To identify a crystal with a minimum direct gap of 2.18 eV (tolerance 0.20 eV) among 13 crystals of space group R3c, HSE06 calculations were run in VASP 6.6.1 for one candidate at a time. These calculations were performed on structures previously relaxed with PBEsol. For all candidates, the mean atomic mass had been determined previously. The values are listed below.

```
candidate  mean atomic mass (u)
ZnSnO3                    46.42
ScInO3                    41.55
AlGaO3                    28.94
LiTaO3                    47.18
CrBiO3                    61.79
ScGaO3                    32.54
NaNbS3                    42.42
AlBiS3                    66.43
NaTaS3                    60.02
NaTaSe3                   88.17
SiPbS3                    66.29
ScCrO3                    28.99
ScAlO3                    23.99
```

Among crystals of space group R3c, earlier results showed that the minimum direct gap was mostly smaller where the mean atomic mass was higher, and candidates were chosen accordingly.

A first calculation for AlGaO3 yielded a minimum direct gap of 5.85 eV. The value was above the target. A crystal with a higher mean atomic mass, SiPbS3 at 66.29 u, was calculated next and yielded 2.10 eV. This crystal was therefore the one sought, and the search ended.